**Pressure as a means of adjusting the mean nearest-neighbour distance of CsBr (CsCl type)**

The question was at which pressure the mean nearest-neighbour distance of CsBr (CsCl type) comes to 3.58 Å, within 0.01 Å. We answered it with r2SCAN calculations in VASP 6.6.1. Only the settings 0, 1, 2, 3 and 4 GPa can be computed.

We started at 0 GPa and obtained 3.75 Å. So far the result is too high. It is known that pressure usually brings the atoms closer together. The search therefore moves to 2 GPa. There the value is 3.62 Å.

From the last two runs, a linear estimate puts the target at about 2.6 GPa. The run at the nearest setting, 3 GPa, yielded 3.58 Å. This lies within the tolerance of the target value. No further runs are needed.